Matching a target maximum atomic spin moment among films that contain iron

Which of 11 films that contain iron has a maximum atomic spin moment of 2.793 μB, within 0.070 μB? The maximum atomic spin moment is calculated with PBEsol in the unnamed code, one candidate at a time. From previous calculations, the density of states near the Fermi level of every candidate is known. The table lists them.

| candidate | crystal structure | film | DOS within 0.2 eV of the Fermi level (states/eV per atom) |
|---|---|---|---|
| MnFeCo(010) | – | 8 Å, Mn at the surface | 1.342 |
| Fe2CoNiB2(110) | Fmm2 | 5.3 Å | 0.823 |
| MnFeCo2Ni2Pt2(110) | – | 8 Å, Fe at the surface | 1.028 |
| FeNi3(100) | I4/mmm | 3.5 Å | 1.244 |
| Fe5Ni(010) | Cmmm | 7.8 Å | 1.090 |
| FeNiB2(010) | Amm2 | 5.7 Å | 0.529 |
| Fe2Ni(100) | C2/m | 18.4 Å | 0.955 |
| Fe2B(101) | I4/mcm | 8.0 Å | 0.794 |
| FeP(100) | Pnma | 5.1 Å | 0.703 |
| CrFe2(10-10) | P-3m1 | 13.7 Å | 1.037 |
| FeOsMoB4(001) | – | 12 Å, Os at the surface | 0.476 |

Among films that contain iron, a higher density of states near the Fermi level has mostly gone with a larger maximum atomic spin moment in earlier results. That is used here to pick candidates.

1. The first candidate is Fe2B(101), with a maximum atomic spin moment of 2.324 μB.
2. Below target. Next is Fe2Ni(100), chosen for its higher density of states near the Fermi level (0.955 states/eV per atom), and it gives 2.776 μB.

This is the crystal we were looking for, found after two runs.